At which pressure does the elastic constant C11 of NaH (rock salt) come to 71.56 GPa, within 4.00 GPa? I used PBEsol calculations in VASP 6.6.1 to find out. I can only run the calculation at the following settings: 0, 3, 6 and 12 GPa.

My first run was at 0 GPa, and the result is 47.76 GPa.

At the extreme setting used first, the result was too low. I therefore turned to the remaining side and ran 3 GPa, which gives 71.28 GPa.

The result meets the target of 71.56 GPa within the tolerance, so the search ends after two runs.